**Search among crystals that contain nickel for a target density**

Target: a density of 9.276 g/cm³ (within 0.200 g/cm³) among 12 crystals that contain nickel. Candidates are calculated one at a time with PBE using SIESTA.

Known values of mean atomic mass for all candidates:

```json
[
  {"candidate": "CoNi2Rh", "structure": "C2/m", "mean atomic mass (u)": 69.81},
  {"candidate": "Al4CoNi3", "structure": "R-3m", "mean atomic mass (u)": 42.87},
  {"candidate": "NiCu2Ag", "structure": "F-43m", "mean atomic mass (u)": 73.41},
  {"candidate": "TiAl2Ni", "structure": "I4/mmm", "mean atomic mass (u)": 40.13},
  {"candidate": "CoNiIrSi6", "structure": "I4mm", "mean atomic mass (u)": 53.15},
  {"candidate": "LiNiO2", "structure": "I4_1/amd", "mean atomic mass (u)": 24.41},
  {"candidate": "Hf2NiRu", "structure": "P4/mmm", "mean atomic mass (u)": 129.19},
  {"candidate": "NiPtRu2Si4", "structure": "Pm", "mean atomic mass (u)": 71.03},
  {"candidate": "Al4NiCu2Pt", "structure": "Pmmm", "mean atomic mass (u)": 61.10},
  {"candidate": "NiS", "structure": "NiAs type", "mean atomic mass (u)": 45.38},
  {"candidate": "In2Ni6BiSb", "structure": "Pmm2", "mean atomic mass (u)": 91.25},
  {"candidate": "VNiSiGe", "structure": "Pm", "mean atomic mass (u)": 52.59}
]
```

Within crystals that contain nickel, earlier data link a higher mean atomic mass with a higher density in most cases. This guides the choice, and the rule is not applied beyond crystals that contain nickel.

The search begins with Hf2NiRu, whose density comes out at 12.852 g/cm³.

Above target, so a lower mean atomic mass is needed. In2Ni6BiSb, at 91.25 u, gives 9.308 g/cm³.

The value lies within the tolerance, so this crystal is the answer to the search.